### Search over thickness of a hydrogen-capped film with (001) faces for a prescribed electron affinity of Ge (P4_32_12)

At which thickness of a hydrogen-capped film with (001) faces does the electron affinity of Ge (P4_32_12) come to 3.5 eV within 0.1 eV? This was determined from a series of PBE calculations performed with GPAW. Runs are available at 5.4, 7.2, 9 and 10.7 Å and at no other settings.

At 10.7 Å, the calculated value is 4.0 eV.

Since the first run was made at an extreme setting and the value obtained was too high, the remaining settings all lie on one side. Of these, 9 Å is the next, and it gives 3.8 eV.

The last step went in the right direction but not far enough, so the next run was made further on, at 7.2 Å. It gives 3.7 eV.

The previous step fell short of the target while moving the right way. The next setting, 5.4 Å, gives 3.4 eV.

With the target of 3.5 eV now matched within the tolerance, the search ends after four runs.